Which of the films with (001) faces meets a target electron affinity

Target: an electron affinity of 4.89 eV, within 0.10 eV. Candidates: 16 films with (001) faces. Method: PBE in CP2K, one calculation per candidate. Structure relaxation was done separately, with PBEsol, ahead of the calculations reported here.

For every candidate, earlier calculations provide the band gap, listed below.

```
candidate       crystal structure                     film  band gap (eV)
HfSe2(001)                 P2_1/c                    6.5 Å            1.2
HfTiO4(001)               P-42_1m                   18.5 Å            2.3
TaNO(001)                    C2/m                   19.2 Å            1.7
MoPbO4(001)                I4_1/a                   12.0 Å            2.5
CaMgO4(001)                P2_1/c                   10.3 Å            3.2
ZrHfO4(001)                  P2_1                   15.7 Å            2.4
Ag2CO3(001)                P2_1/m                   14.8 Å            0.9
Na3PSeS3(001)                   –  14 Å, Se at the surface            2.2
Co2GeSeS2(001)               P2_1                   11.1 Å            0.2
Al2O3(001)                   C2/m                   16.4 Å            2.8
Al2SiO5(001)                 Cmcm                   13.6 Å            4.8
RbLiF2(001)                  C2/c                    3.9 Å            5.0
PdPtSe4(001)               P2_1/c                    5.9 Å            1.0
SrHfO3(001)                  Pnma                    8.6 Å            3.6
TiO2(001)                    C2/m                    6.3 Å            2.5
YNbO4(001)                   P2/c                   10.5 Å            3.5
```

Earlier results for films with (001) faces show that those with a larger band gap mostly have a smaller electron affinity, which helps guide the choice.

The search opens with RbLiF2(001), and the result is 0.97 eV. Below target. Next is HfSe2(001), chosen for its smaller band gap (1.2 eV), and it gives 4.85 eV. That is a match, which ends the search after two runs.